The task is to find the biaxial strain in the (001) plane at which HfTiSi4 (F222) has a strain normal to the plane of −0.84 %. A deviation of 0.10 % is allowed. Each run is a calculation with MACE-MPA-0, done in MACE 0.3.16. Only the following settings can be computed: -2.4, -1.2, +1.2 and +2.4 %.

We start at +2.4 %. The result is −1.05 %. We have a value that is too low. It is known that a crystal that is stretched in a plane usually gets thinner across it. This points to −1.2 % as the next setting. That run gives 0.55 %. The results at −1.2 % and +2.4 % lie on either side of the target. We try +1.2 %, which lies between them. The result is −0.53 %. Compare the neighbouring settings +1.2 % and +2.4 %. One result lies above −0.84 % and one below. Neither is within the tolerance, so no setting fits. The nearer result belongs to +2.4 %: −1.05 %. A straight line between them meets the target at about +1.9 %.